At what biaxial strain in the (001) plane does AlIn7As8 (Pmm2) have a mean nearest-neighbour distance of 2.5955 Å, within 0.0020 Å? Calculations with r2SCAN in VASP answer this. Of all possible settings, only 0, +1.5, +3 and +4.5 % are covered by calculations.

The search begins at +3 %, with a result of 2.6185 Å. It is known that stretching a crystal usually moves its atoms apart. With the current value too high, the next run uses +1.5 % and yields 2.6065 Å.

Drawing a straight line through the two latest results puts the target near +0.1 %. At 0 %, the nearest setting, the result is 2.5945 Å. That result meets the target of 2.5955 Å within the tolerance, so no further runs are needed.